Among 8 crystals of space group I4/mmm, we are looking for one whose Fermi velocity is 3.4 ×10⁵ m/s, to within 0.1 ×10⁵ m/s. Each candidate is calculated in turn with LDA in CP2K 2026.2. The structures used here come from an earlier relaxation with PBEsol. We already know the mean atomic mass of all candidates, as the following table shows.

```
candidate  mean atomic mass (u)
Zr2Cu                        82
Cr2Al                        44
MnGaNi2                      61
Ti2InCu                      69
TiGa3                        64
FeNi3                        58
VAl3                         33
Ti2AlCu                      47
```

Earlier results show that, for crystals of space group I4/mmm, the Fermi velocity is mostly higher where the mean atomic mass is higher. This is the rule we use to pick candidates.

We begin with FeNi3, which gives 2.4 ×10⁵ m/s.

That is too low, so next we take a crystal with a higher mean atomic mass: Ti2InCu, whose mean atomic mass is 69 u. It gives 3.4 ×10⁵ m/s.

That makes this crystal the one we wanted, and the search is done.